For 12 crystals of four elements, the question is which one reaches a density of 5.340 g/cm³ within 0.200 g/cm³. One candidate after another is calculated with MACE-MPA-0, using MACE. Known values of the mean atomic mass for all candidates appear in the table below.

\begin{tabular}{lrr}
\hline
candidate & structure & mean atomic mass (u) \\
\hline
Sr2ZrHfP4 & Cmmm & 71.11 \\
ZrTaNb2W2 & Pmma & 137.61 \\
Ga7InAs3P5 & Cm & 61.41 \\
ZrTi2SnO8 & P-4m2 & 36.14 \\
TaFePb2O6 & Pmna & 74.72 \\
Zn4Te2SeS & Pm & 78.47 \\
LuScGa2O6 & P-3m1 & 45.54 \\
NaTi2SbC & P4/mmm & 50.50 \\
TiCdAg2O4 & P-3m1 & 55.00 \\
Si2GeSnO8 & P321 & 31.29 \\
LaLu2TiO6 & P3m1 & 63.27 \\
Bi4SbIO4 & C2/m & 114.86 \\
\hline
\end{tabular}

Among crystals of four elements, a higher mean atomic mass has mostly gone with a higher density in earlier results. The choice of candidate follows this. As a starting point, Si2GeSnO8 is calculated, giving a density of 2.764 g/cm³. Since the result falls short of the target, the next candidate is LaLu2TiO6, with a higher mean atomic mass of 63.27 u. Its result is 8.107 g/cm³. A straight line through the last two results places the target at a mean atomic mass of about 46.71 u. Of the remaining candidates, LuScGa2O6 comes closest (45.54 u), and it gives 6.440 g/cm³. From a straight line through the two latest points, a mean atomic mass of about 33.84 u is expected to meet the target. Next comes ZrTi2SnO8, whose mean atomic mass of 36.14 u is the closest available, with a result of 5.399 g/cm³. Since its value falls within the tolerance, this crystal is the one sought.